Looking through crystals of four elements for a wanted cohesive energy

The task is to pick out, from 10 crystals of four elements, a crystal whose cohesive energy is 4.48 eV/atom within 0.08 eV/atom. Candidates are run one after another with RPA@HF in VASP 6.6.1. All crystal structures had first been relaxed with r2SCAN. Candidates with their known mean atomic mass:

```
candidate  structure  mean atomic mass (u)
Ca2SiGeN4        I-4                  29.6
Be2GaCuS4      I-42m                  34.9
AlPSe2S2          C2                  46.7
ZnCdTeSe        Pmm2                  96.1
Cd2SiGeN4        I-4                  47.7
AgCSN            R3m                  41.5
BeCdTeSe        Pmm2                  82.0
ZnCdSeS         Pmm2                  72.2
InPSe2S2          C2                  61.3
BeAl2SiN4      I-42m                  18.4
```

For crystals of four elements, a higher mean atomic mass has mostly gone with a lower cohesive energy in earlier results. This guides the choice here.

Started with BeCdTeSe. Its cohesive energy comes out at 2.78 eV/atom.

The value is too low, so the next pick has a lower mean atomic mass. AgCSN, with 41.5 u, gives 3.86 eV/atom.

Going to a lower mean atomic mass because the value is too low: Ca2SiGeN4, mean atomic mass 29.6 u, result 4.64 eV/atom.

Linear estimate from the last two results: target near a mean atomic mass of 32.0 u. Closest remaining candidate is Be2GaCuS4 (34.9 u). Result: 3.90 eV/atom.

Stopping the search here. Judging by the results and the rule behind the search, the wanted mean atomic mass should lie between 29.6 u and 34.9 u, and there is no untried candidate in that range. Closest so far is Ca2SiGeN4 at 4.64 eV/atom, against a target of 4.48 eV/atom.